We seek, among 9 crystals that contain palladium, a crystal with a volume per atom of 18.0 Å³. A deviation of 0.2 Å³ is accepted. Each candidate is calculated separately with PBE+U, using VASP. Each candidate is listed with its mean atomic mass, which is known beforehand.

```
candidate   structure  mean atomic mass (u)
EuPd2Sn2       P4/nmm                 120.4
Eu3Pd3Bi4       I-43d                 161.1
Gd6Be15Pd8      Fm-3m                  66.6
EuPd2Si          Pnma                  98.2
BaPd2As2       P4/mmm                 100.0
Eu6Al16Pd7      Fm-3m                  72.0
Eu4Pd5P5         Cmcm                  92.5
Rb3VPdO4         Cmcm                  53.1
Gd2Pd2Bi       P4/mbm                 147.3
```

Earlier results suggest a rule that holds for crystals that contain palladium. Where the mean atomic mass is higher, the volume per atom is mostly larger as well. We follow this rule in choosing candidates.

We begin with EuPd2Sn2. The result is 23.6 Å³. The value is too high. A lower mean atomic mass is called for, so Gd6Be15Pd8 comes next (66.6 u). The result is 14.7 Å³. The last two results define a straight line. It reaches the target at a mean atomic mass of about 86.5 u. Among those left, Eu4Pd5P5 is closest, at 92.5 u, and gives 20.2 Å³. Drawing a straight line through the last two points, we expect the target at a mean atomic mass of roughly 82.1 u. We take Eu6Al16Pd7 (72.0 u), the nearest remaining. The result is 19.2 Å³. This search closes without a result after four runs. Its guiding rule and the values found so far point to a mean atomic mass above 66.6 u and below 72.0 u. No candidate left untried lies in that window. The best approach was 19.2 Å³, for Eu6Al16Pd7.